This section determines the thickness of a film with (10-10) faces for which InSb (wurtzite) has an ionisation energy of 4.86 eV, with a tolerance of 0.02 eV. The calculations were done with GPAW 26.7.0 at the PBEsol level. Permitted settings for the runs: 4, 8, 11.9 and 15.9 Å.

The first run, at 15.9 Å, gives 4.53 eV. Starting from an end setting gave a result that is too low. The search therefore proceeds in the one direction left open, to 8 Å, where the result is 4.61 eV. The change was in the right direction but too small. A run further on, at 4 Å, yields 4.86 eV. This meets the target of 4.86 eV within the tolerance, and the search stops here.